## Screening crystals that contain gold for a given density of states near the Fermi level

I looked for a crystal among 9 crystals that contain gold with a density of states near the Fermi level of 1.406 states/eV per atom, within 0.040 states/eV per atom, calculating the density of states near the Fermi level for one candidate at a time with PBE in ABINIT. Before these calculations, I relaxed all structures with PBEsol.

The table below gives the known mean atomic mass for every candidate.

| candidate | mean atomic mass (u) |
|---|---|
| AuPt7 (Fm-3m) | 195.32 |
| AuHgH3 (cubic perovskite) | 80.12 |
| AuSbSe2 (R3m) | 119.17 |
| Ta3Au (Pm-3n) | 184.95 |
| Au3Se2 (P4mm) | 149.77 |
| AuSbTe2 (R3m) | 143.48 |
| Hf2Au (I4/mmm) | 184.65 |
| CaHfAu2Sn4 (P4/mmm) | 135.92 |
| AuPd (R-3m) | 151.69 |

To choose among the candidates, I relied on earlier results for crystals that contain gold: in these, the density of states near the Fermi level is mostly higher where the mean atomic mass is higher.

The first candidate is Hf2Au, whose density of states near the Fermi level comes out as 0.355 states/eV per atom.

Because this is too low, I picked AuPt7 next, with a higher mean atomic mass (195.32 u). The calculation yields 1.517 states/eV per atom.

A straight line through the last two results puts the target at a mean atomic mass of about 194.30 u. Of the remaining candidates, Ta3Au comes nearest (184.95 u), and it gives 1.397 states/eV per atom.

This crystal is therefore the one I was looking for.